Calculations with PBE in SIESTA are used to locate the biaxial strain in the (0001) plane at which the maximum atomic spin moment of ZrMn6Al3As3 (P-6m2) reaches 2.107 μB to within 0.007 μB. All structures used here were relaxed beforehand with PBEsol. Runs are limited to 0, +1.5, +3 and +4.5 %, and no intermediate settings are available.

The initial calculation at 0 % yields 2.013 μB. At the extreme setting used first, the value was too low. Settings on one side are therefore the only ones left, and +1.5 % was tried next. It gave 2.062 μB.

The last two results define a straight line that meets the target at about +2.9 %. At +3 %, the nearest setting available, the value is 2.106 μB. The deviation from the target is now within the tolerance. In all, three runs were made.